We next determine the biaxial strain in the (0001) plane that gives Ir (hcp) a strain normal to the plane of -1.448 %, within 0.200 %, through a series of PBEsol calculations in CP2K 2026.2. Runs are available at -2, -1, +1 and +2 % and at no other settings.

A first run at +1 % returns -0.721 %. The value so far is too high. Since a crystal that is stretched in a plane usually gets thinner across it, the next run moved to +2 %, which gave -1.439 %. This meets the target of -1.448 % within the tolerance, which concludes the search.